## Search over biaxial strain in the (001) plane for a target mean nearest-neighbour distance of Ba2HfTiO6 (Amm2)

Using VASP 6.6.1 with PBEsol, I looked for the biaxial strain in the (001) plane at which the mean nearest-neighbour distance of Ba2HfTiO6 (Amm2) came to 2.116 Å, allowing a deviation of 0.001 Å. Runs were possible at -2, -1, 0, +1 and +2 % and at no other settings.

At +1 %, the first result was 2.130 Å.

Since stretching a crystal usually moves its atoms apart and the current value was too high, the next run went to 0 %. That run gave 2.125 Å.

From a linear estimate based on the last two runs, the target lay at about −1.8 %. I used −2 %, the nearest setting available, and got 2.107 Å.

A linear estimate from the previous two points gave about −1.0 %. I ran the nearest available setting, −1 %, which gave 2.116 Å.

The result was within the tolerance, which ended the search after four runs.